There are 17 crystals of space group P4/mmm to choose from, and the one wanted has a density of 4.4 g/cm³, to within 0.4 g/cm³. Its density is found by calculations with r2SCAN in GPAW, done for one candidate after another.

Each candidate's mean atomic mass is known in advance and appears in the table below.

| candidate | mean atomic mass (u) |
|---|---|
| ReW3 | 184 |
| Sr2TiPbO6 | 53 |
| LuGa5Co | 83 |
| YBiCl6 | 64 |
| SrMgO2 | 36 |
| ZrHfRu4Si4 | 79 |
| MgCuO2 | 30 |
| HfAl2PbO6 | 54 |
| ZrMoC2 | 53 |
| ZrAl2PbO6 | 45 |
| Al2Rh | 52 |
| ZrTiTaAl5 | 57 |
| TiAl2PbO6 | 41 |
| ZnPt | 130 |
| CuGeTeSe | 86 |
| BaSr2Sn3O9 | 54 |
| Al4CuRu | 45 |

Among crystals of space group P4/mmm, a higher mean atomic mass has mostly been found together with a higher density in earlier results, so this helped decide which candidate to try next.

1. The search starts with ZrTiTaAl5, which gives 5.6 g/cm³.
2. Since the result is above the target, a crystal with a lower mean atomic mass is chosen next. This is Al4CuRu, whose mean atomic mass is 45 u, and it gives 4.6 g/cm³.

The result is within the tolerance, which means this crystal is the answer, found after two runs.